The question was what biaxial strain in the (001) plane brings the volume per atom of SrTiO3 (cubic perovskite) to 12.25 Å³, give or take 0.03 Å³. I searched for the answer with PBE in VASP. I can't choose the setting freely. The runs can be done at -1.6, -0.8, 0, +0.8 and +1.6 % and at no other values.

At +0.8 %, the first result was 12.38 Å³. The value so far was too high. Since stretching a crystal usually gives it more volume, I knew which side to go to, and the next run at 0 % gave 12.24 Å³. Close enough to the target, so I stopped here.